# Which biaxial strain in the (110) plane brings KLiSe (P4/nmm) to the target volume per atom?

Using AM05 in VASP 6.6.1, we look for the biaxial strain in the (110) plane at which KLiSe (P4/nmm) has a volume per atom of 24.796 Å³, give or take 0.060 Å³. The settings we can compute are limited to -0.75, 0, +0.75 and +1.5 %.

The starting point is 0 %, with a result of 24.382 Å³.
So far the result is too low. We know that stretching a crystal usually gives it more volume, and that points the search toward +1.5 %. The run with +1.5 % gave 24.952 Å³.
A linear estimate based on the last two runs gives about +1.09 %. The closest available choice is +0.75 %, which yields 24.666 Å³.
Neither +0.75 % nor +1.5 % gets within the tolerance of the target, although 24.796 Å³ sits between their results and the two settings are neighbours. The closer result belongs to +0.75 %, at 24.666 Å³. Drawing a straight line between the two results, the target would be reached at about +1.09 %.

All of the runs mentioned above are gathered in the following table, in the order they were made.

| strain (%) | volume per atom (Å³) |
|---|---|
| 0 | 24.382 |
| 1.5 | 24.952 |
| 0.75 | 24.666 |